Finding the biaxial strain in the (001) plane that gives Ti3Al2Co2 (C2/m) a set density

The question is which biaxial strain in the (001) plane brings the density of Ti3Al2Co2 (C2/m) to 5.30 g/cm³, within 0.01 g/cm³. Each run uses MACE-MPA-0 in MACE 0.3.16. Available settings for runs: -1.5, -0.75, 0, +0.75 and +1.5 %, and none in between.

Run one: 0 %, with 5.24 g/cm³.

The current value is too low. As stretching a crystal usually lowers its density, the search steps to -1.5 % and obtains 5.31 g/cm³.

That is close enough to 5.30 g/cm³, within tolerance, so no further run is made.

Between runs, interpolation places exactly 5.30 g/cm³ near -1.286 %.